Selection of a crystal by longitudinal speed of sound from crystals that contain lead

We screen 11 crystals that contain lead for a longitudinal speed of sound of 5.256 km/s, within 0.100 km/s, calculating one candidate after another with LDA in the unnamed plane-wave code.

The table lists the known mean atomic mass of every candidate.

| candidate | structure | mean atomic mass (u) |
|---|---|---|
| Pb4ICl7 | Pm | 100 |
| HfPbO3 | cubic perovskite | 87 |
| HfSnPb2O6 | C2/m | 81 |
| HfTi2Pb3O9 | Cm | 69 |
| CaSn2PbO6 | P4/mmm | 58 |
| CsPbBr2Cl | P4/mmm | 107 |
| TiRuPb2O6 | P4/mmm | 66 |
| SrSn2PbO6 | P4/mmm | 63 |
| CaTi2PbO6 | P4/mmm | 44 |
| PbZrO3 | cubic perovskite | 69 |
| PbS | rock salt | 120 |

Among crystals that contain lead, a higher mean atomic mass has mostly gone with a lower longitudinal speed of sound in earlier results. The search uses this as a guide.

The first candidate is PbS, with a longitudinal speed of sound of 3.729 km/s. The result is too low. Next is Pb4ICl7, whose mean atomic mass is lower (100 u), giving 2.806 km/s. The result for Pb4ICl7 runs against the rule of thumb and away from the target, showing that more than the mean atomic mass counts. The search goes on. To raise the result, SrSn2PbO6 is chosen for its lower mean atomic mass of 63 u. It gives 6.165 km/s. Too high, so we move to a higher mean atomic mass: HfSnPb2O6, with 81 u, gives 5.275 km/s. The result is within tolerance, and the search ends with this crystal after four runs.